We want a density of 9.98 g/cm³ for NbCoRuMo (Pmmm), within 0.01 g/cm³. The setting to change is the biaxial strain in the (001) plane. All runs are PBE calculations in GPAW. Only a fixed set of settings can be used. These are -2.4, -1.2, 0, +1.2 and +2.4 %.

We start at 0 %. The result is 10.04 g/cm³.

From physics we know that stretching a crystal usually lowers its density. The current value is too high, so we move to +1.2 %. The result is 9.98 g/cm³. This meets the target. The search is over after two runs.